### Effect of pressure on the density of Mg2TiSiO6 (R3)

Calculations with PBE, performed in CP2K 2026.2, are used to determine the pressure at which Mg2TiSiO6 (R3) attains a density of 3.760 g/cm³, within 0.009 g/cm³. The admissible settings for a run are limited to 0, 3, 6 and 9 GPa.

The first run, at 0 GPa, gives 3.698 g/cm³. At this stage the result was too low. It is known that pressure raises the density. Accordingly, the search moved to 3 GPa, where the calculated value was 3.763 g/cm³. As this is within the tolerance of the target value, no further runs were made. The search required two runs.